# Finding the pressure that gives Ni3Cu3Sn2 (R-3m) the wanted lattice parameter c

At which pressure does the lattice parameter c of Ni3Cu3Sn2 (R-3m) come to 20.6951 Å, within 0.0200 Å? We answer this with MACE-MPA-0 calculations in MACE. We can only run the calculation at 0, 2.5, 5, 7.5 and 10 GPa.

The starting point is 0 GPa, with a result of 20.9625 Å.

The value so far is too high. Since pressure usually shortens the lattice parameters, the next setting to try is 5 GPa, which gave 20.7072 Å. The run at 5 GPa gives 20.7072 Å, which meets the target. The search took two runs.